Among 11 crystals of space group R3m that contain nitrogen, we look for one whose density of states near the Fermi level comes to 0.18 states/eV per atom, with a tolerance of 0.02 states/eV per atom. We compute the density of states near the Fermi level candidate by candidate, using PBE in VASP 6.6.1. Earlier calculations give the volume per atom of each candidate, as listed below.

```
candidate	volume per atom (Å³)
Ga3CoN	13.816
GaIn4As3N2	22.601
ZrCrCN	10.803
TiAlN2	11.472
TiTa2Nb2N5	10.573
TiCrCN	9.336
ZrTaNb2N4	11.094
Ga5AsP2N2	17.657
GaInSb2N4	16.184
ZrHf4CN4	11.954
ZrTi2Cr2N5	9.771
```

To choose the next candidate, I rely on earlier results for crystals of space group R3m that contain nitrogen: those with a larger volume per atom mostly have a lower density of states near the Fermi level.

1. For the first candidate, Ga5AsP2N2, we obtain 0.06 states/eV per atom.
2. The value falls short of the target. We therefore try GaInSb2N4, which has a smaller volume per atom of 16.184 Å³, and obtain 0.18 states/eV per atom.

We reach the target with GaInSb2N4, which gives 0.18 states/eV per atom, after two runs in total.